For Cd4Te2SeS (Amm2), we search for the share of Cd replaced by Zn that gives a transverse speed of sound of 2.52 km/s within 0.02 km/s. The runs use Stillinger-Weber in LAMMPS. Calculations are available only at 0, 25, 50, 75 and 100 %.

Run one uses 50 % and gives 2.22 km/s. This is too low. One run does not show which way to go. A second run at 0 % gives 2.12 km/s. The value moved away from the target. We go to the other side, to 100 %, and obtain 2.51 km/s. The target is reached within the tolerance. In total, three runs were made.